Matching a wanted mean nearest-neighbour distance within crystals of three elements: a computational search

Which of 13 crystals of three elements has a mean nearest-neighbour distance of 2.41 Å, within 0.05 Å? We calculate the mean nearest-neighbour distance one candidate at a time with r2SCAN+rVV10 in VASP.

The mean atomic mass is already known for each candidate and is listed below.

```
candidate                  mean atomic mass (u)
RbCdF3 (cubic perovskite)                 50.97
BPO4 (I-4)                                17.63
SrHCl (P4/nmm)                            41.36
HgPbSe2 (P-4m2)                          141.43
ZrSiGe2 (P-4m2)                           66.14
NbFeBi (half-Heusler)                    119.24
TiAl2Mo (P4/mmm)                          49.45
Al3GaIr4 (Im-3m)                         114.94
Sc5BN6 (R32)                              26.64
Ti4Te7Se (P3m1)                           96.97
AlBN2 (Pmma)                              16.45
HfTaNi6 (P-6m2)                           88.95
WTeSe (Pm)                               130.14
```

For crystals of three elements, earlier results suggest that the mean nearest-neighbour distance is mostly larger where the mean atomic mass is higher, and the search follows this trend.

The first result, for HgPbSe2, is 2.75 Å. To bring the value down, the search moves to a lower mean atomic mass and takes Al3GaIr4 (114.94 u), which gives 2.60 Å. By a linear estimate the target lies at a mean atomic mass of about 81.39 u. HfTaNi6 (88.95 u) is the nearest candidate left and gives 2.49 Å. Fitting a straight line to the last two results gives a mean atomic mass near 70.05 u. Running ZrSiGe2, at 66.14 u, yields 2.48 Å. The result is above the target. Next is RbCdF3, with a lower mean atomic mass of 50.97 u, giving 2.39 Å. With this result the crystal meets the target of 2.41 Å, and we stop after five runs.